### Finding the pressure for a target minimum direct gap in Ca3SbN (Pm-3m)

The goal is the pressure at which Ca3SbN (Pm-3m) has a minimum direct gap of 0.21 eV, to within 0.01 eV. Runs use AM05 in VASP. Runs are only possible at the settings 0, 1.5, 3 and 4.5 GPa.

At 0 GPa, the calculation gives 0.29 eV.

1.5 GPa is tried next and gives 0.25 eV. It was the only direction left, because the first run used an extreme setting and its value was too high.

A straight line through the last two runs reaches the target at about 3.0 GPa. The nearest available setting is 3 GPa, which gives 0.21 eV.

This matches the target of 0.21 eV within tolerance. The search stops after three runs.